This page tracks a search through 11 crystals that contain bismuth for a bulk modulus of 197.27 GPa within 5.00 GPa, with each candidate calculated separately in MACE at the MACE-MPA-0 level.

The table below collects the formation energy for every candidate, taken from earlier calculations.

| candidate | structure | formation energy (eV/atom) |
|---|---|---|
| GaInBi2O6 | R3 | -1.51 |
| Al2BiAs | P-4m2 | -0.13 |
| CrMoBiSb3 | Pm | 0.19 |
| Bi3SbPClO4 | Cm | -1.04 |
| Cs4VBiCl12 | R-3m | -1.63 |
| Y4AlPd4Bi | P4/m | -0.87 |
| AlGa2Bi3 | I-4m2 | 0.03 |
| LuAl2BiO6 | Fm-3m | -2.71 |
| LaGa2BiO6 | P-3m1 | -2.19 |
| MnSnBi | Fmmm | 0.09 |
| Ga2InBiO6 | P-3m1 | -1.73 |

For crystals that contain bismuth, earlier results suggest that the formation energy and the bulk modulus mostly move in opposite directions, so those with a higher formation energy tend to have a lower bulk modulus. This guides the choice.

The first candidate is Bi3SbPClO4, and its bulk modulus comes out as 32.27 GPa.

Below target. The next choice is LuAl2BiO6, with a lower formation energy of -2.71 eV/atom. Its result is 198.73 GPa.

This is the crystal we were looking for, so the search ends here, after two runs.